The task is to find, among 12 crystals that contain arsenic, a crystal with a density of 4.95 g/cm³, to within 0.10 g/cm³. Each candidate is calculated separately with PBE+D3(BJ) in VASP.

The following table gives the known mean atomic mass for each candidate.

| candidate | structure | mean atomic mass (u) |
|---|---|---|
| LaAs | zinc blende | 106.9 |
| GeSnAs2 | P3m1 | 85.3 |
| NbAlAs2Br2 | Pm | 71.6 |
| Al2As3P4N3 | P3m1 | 37.1 |
| As5P3O12 | P1 | 33.0 |
| ScAsTe2Se | R3m | 90.8 |
| TaAsCl | P6_3mc | 97.1 |
| AlB2As3 | P-3m1 | 45.6 |
| As2Se3 | P2_1/c | 77.4 |
| Mg2AsCl | R3m | 39.7 |
| VGaAs2I2 | Cm | 87.4 |
| SrPbAsI | Pmm2 | 124.2 |

Earlier results for crystals that contain arsenic show that those with a higher mean atomic mass mostly have a higher density. This guides the choice of the next candidate.

First we calculate As2Se3: the density is 5.33 g/cm³.

The value is too high. NbAlAs2Br2, with a lower mean atomic mass of 71.6 u, comes next and gives 5.02 g/cm³.

This crystal is the one that was looked for, and the search ends.